The question is which of 13 crystals that contain magnesium has a maximum zone-centre phonon frequency without LO shift of 493 cm⁻¹, within 20 cm⁻¹. I calculated the maximum zone-centre phonon frequency without LO shift with SevenNet-l3i5 in SevenNet, one candidate at a time. Here is the bulk modulus for each candidate, taken from earlier calculations:

| candidate | bulk modulus (GPa) |
|---|---|
| Mg4Ga2O7 (P6_3/mmc) | 135.5 |
| Mg4AsCl5 (P-62m) | 37.2 |
| Mg6TeSO12 (R-3) | 138.2 |
| MgZnF4 (P-42_1m) | 93.9 |
| LuYMgGe2 (Cmmm) | 72.8 |
| MgZn2CdO4 (Amm2) | 103.2 |
| MgSb2O6 (C2/m) | 95.1 |
| Mg2SnPBr3 (P4/mmm) | 51.5 |
| MgCd3Se3S (R3m) | 46.7 |
| Mg2HgTe2Se (P3m1) | 35.4 |
| RbKMg2F6 (Fm-3m) | 64.6 |
| MgZnCdS3 (P3m1) | 57.7 |
| LaMg7 (P4/mmm) | 34.9 |

Among crystals that contain magnesium, the earlier data show bulk modulus and maximum zone-centre phonon frequency without LO shift mostly rising together: a higher bulk modulus usually means a higher maximum zone-centre phonon frequency without LO shift. The choice of candidates follows that.

I started with LuYMgGe2, which gives 225 cm⁻¹. Too low means going to a higher bulk modulus. For Mg4Ga2O7 (bulk modulus 135.5 GPa) the result is 645 cm⁻¹. From the last two results, a linear estimate gives a bulk modulus of about 112.8 GPa. Of the remaining crystals, MgZn2CdO4 is nearest with 103.2 GPa. Its result is 551 cm⁻¹. Going by a straight line through the last two results, the target sits at roughly 83.3 GPa in bulk modulus. Next is MgZnF4 (93.9 GPa), the closest match left, at 489 cm⁻¹. This crystal fits 493 cm⁻¹, which means the search is over after four runs.